### Finding the pressure that gives ZrHfGe2O8 (I-4) the minimum direct gap we want

Our task is to find the pressure at which ZrHfGe2O8 (I-4) has a minimum direct gap of 4.009 eV, within 0.010 eV. We shall do this by running PBE calculations in GPAW 26.7.0. Runs are possible at 0, 2.5, 5 and 10 GPa, and at no other settings in between or beyond these.

A first run at 0 GPa returns 3.957 eV. Our first run sat at one end of the range of settings, and the value it gave was too low. The only way forward is towards the other end, so we try 2.5 GPa next and obtain 4.014 eV. This is near enough to 4.009 eV, so we stop after two runs.